At which biaxial strain in the (001) plane does the mean nearest-neighbour distance of HfO2 (P4_2/nmc) reach 2.0442 Å, within 0.0020 Å? This is answered with PBE calculations in CP2K. Only the following settings can be run: -3, -2, -1 and 0 %.

We start at 0 % and obtain 2.0530 Å. The value so far is too high. Since stretching a crystal usually moves its atoms apart, the next setting should lie on the side that corrects this, so the next run uses -2 %. It gives 2.0322 Å.

A linear estimate through the two latest runs points to about -0.8 %. Taking the nearest setting, -1 %, we obtain 2.0431 Å. This is within the tolerance, so the search stops here.